## Screening crystals of space group R-3m that contain nitrogen for a target maximum zone-centre phonon frequency without LO shift

Among 11 crystals of space group R-3m that contain nitrogen, I'm looking for one whose maximum zone-centre phonon frequency without LO shift comes to 796 cm⁻¹, within 10 cm⁻¹. Method: PET-OMat-S+D3(BJ) in UPET 0.3.1, one candidate per run.

Here is the bulk modulus for each candidate, taken from earlier calculations.

| candidate | bulk modulus (GPa) |
|---|---|
| Sc3In2N5 | 187 |
| Ge5SnN8 | 205 |
| MgPbN2 | 139 |
| Y2In3N5 | 165 |
| Hf3Si3N8 | 232 |
| ZnSiN2 | 258 |
| HfGe5N8 | 206 |
| Ti3Si3N8 | 249 |
| Sc2AlInN4 | 202 |
| Zr3Si3N8 | 219 |
| YInN2 | 163 |

Guide for the choice: in earlier results for crystals of space group R-3m that contain nitrogen, those with a higher bulk modulus mostly also have a higher maximum zone-centre phonon frequency without LO shift. The first run is for Hf3Si3N8: 898 cm⁻¹. That's too high, so next is a crystal with a lower bulk modulus: Ge5SnN8, at 205 GPa. It gives 790 cm⁻¹. That is the one. Finished after two runs.